Which of these 9 crystals of space group Pnnm has a minimum optical phonon frequency of 66 cm⁻¹, within 3 cm⁻¹? We find out by running r2SCAN in the unnamed code on one candidate at a time.

From earlier calculations we already have the volume per atom of each candidate, and we put them in a table.

\begin{tabular}{lr}
\hline
candidate & volume per atom (Å³) \\
\hline
GaSe & 26.30 \\
RuAs2 & 16.86 \\
CaI2 & 41.76 \\
NiSb2 & 21.13 \\
OsP2 & 14.78 \\
Mg2C3 & 12.53 \\
GaS & 22.84 \\
FeSb2 & 19.81 \\
MgCl2 & 21.70 \\
\hline
\end{tabular}

We lean on a trend from earlier results. In crystals of space group Pnnm, the ones with a larger volume per atom mostly show a lower minimum optical phonon frequency, and that tells us where to look.

We start with FeSb2, and its minimum optical phonon frequency comes out at 94 cm⁻¹.

The result is above the target, so we go for a larger volume per atom. With GaSe, at 26.30 Å³, we get 53 cm⁻¹.

The linear estimate from our last two results points to a volume per atom of about 24.24 Å³. We take GaS, nearest at 22.84 Å³, and get 68 cm⁻¹.

Here we find it: this is the crystal we are after.